Selecting from crystals of four elements by effective hole mass

Here the question is which of 10 crystals of four elements reaches an effective hole mass of 1.32 mₑ, within 0.04 mₑ. The candidates are calculated with PBEsol+D3(BJ) in SIESTA 5.4.2, one at a time. These calculations start from structures that had been relaxed with PBE, not with the method used for the values themselves. Each candidate's minimum direct gap has been calculated before, and the values are summarised below.

\begin{tabular}{lrr}
\hline
candidate & structure & minimum direct gap (eV) \\
\hline
Al3GaIn2N6 & P3m1 & 1.06 \\
CsInBrF2 & Imm2 & 3.19 \\
AlAgSeS & Cc & 1.54 \\
MgZn2CdO4 & P3m1 & 0.54 \\
AlGa2In3N6 & Cm & 0.61 \\
AlGa2In3P6 & Cm & 0.83 \\
Al3GaInAs5 & R3m & 0.34 \\
AlGaIn2O6 & P-6m2 & 1.77 \\
Al2Ga2AsP3 & Fmm2 & 1.57 \\
Al3Ga3As2P4 & Pmm2 & 1.45 \\
\hline
\end{tabular}

Since earlier results for crystals of four elements show that a larger minimum direct gap mostly goes with a larger effective hole mass, we can use the minimum direct gap to guide the choice. The first candidate is Al2Ga2AsP3, with an effective hole mass of 0.25 mₑ. As the value falls short of the target, a crystal with a larger minimum direct gap is chosen next. This is CsInBrF2, at 3.19 eV, and the result is 1.31 mₑ. This matches the target within the tolerance, so this crystal is the one we were looking for.